We searched 13 platinum-doped crystals that contain oxygen for one with a change in volume per atom of 1.65 % (within 0.09 %). Candidates were calculated one after another with r2SCAN in VASP.

From earlier calculations we had the following values of distance to the site's neighbours for the candidates.

<table>
<tr><th>candidate</th><th>crystal structure</th><th>defect</th><th>mean distance to neighbours (Å)</th></tr>
<tr><td>IrO2</td><td>rutile</td><td>Pt-doped, cell of 24 atoms</td><td>2.01</td></tr>
<tr><td>Cu2O</td><td>Pn-3m</td><td>Pt-doped, cell of 24 atoms</td><td>2.04</td></tr>
<tr><td>Na2SO4</td><td>Fddd</td><td>Pt-doped, cell of 28 atoms</td><td>2.54</td></tr>
<tr><td>RhBO3</td><td>R-3c</td><td>Pt-doped, cell of 40 atoms</td><td>2.08</td></tr>
<tr><td>Al2O3</td><td>R-3c</td><td>Pt-doped, cell of 40 atoms</td><td>2.09</td></tr>
<tr><td>SrTiO3</td><td>cubic perovskite</td><td>Pt-doped, cell of 40 atoms</td><td>1.99</td></tr>
<tr><td>TiO2</td><td>I4_1/amd</td><td>Pt-doped, cell of 30 atoms</td><td>2.00</td></tr>
<tr><td>AlCuO2</td><td>P6_3/mmc</td><td>Pt-doped, cell of 32 atoms</td><td>2.00</td></tr>
<tr><td>LiNbO3</td><td>R3c</td><td>Pt-doped, cell of 40 atoms</td><td>1.99</td></tr>
<tr><td>MgO</td><td>rock salt</td><td>Pt-doped, cell of 54 atoms</td><td>2.24</td></tr>
<tr><td>WO3</td><td>P4/nmm</td><td>Pt-doped, cell of 32 atoms</td><td>1.91</td></tr>
<tr><td>ZnO</td><td>zinc blende</td><td>Pt-doped, cell of 32 atoms</td><td>2.17</td></tr>
<tr><td>ZrO2</td><td>P2_1/c</td><td>Pt-doped, cell of 24 atoms</td><td>2.17</td></tr>
</table>

Among platinum-doped crystals that contain oxygen, a larger distance to the site's neighbours had mostly gone with a larger change in volume per atom in earlier results, and we chose candidates accordingly.

The first candidate was Pt-doped WO3, and its change in volume per atom came out as −0.56 %. The result fell short of the target, so we went to Pt-doped MgO, whose distance to the site's neighbours of 2.24 Å is larger. It gave 1.60 %. It was within the tolerance, so this crystal was the one sought and the search stopped.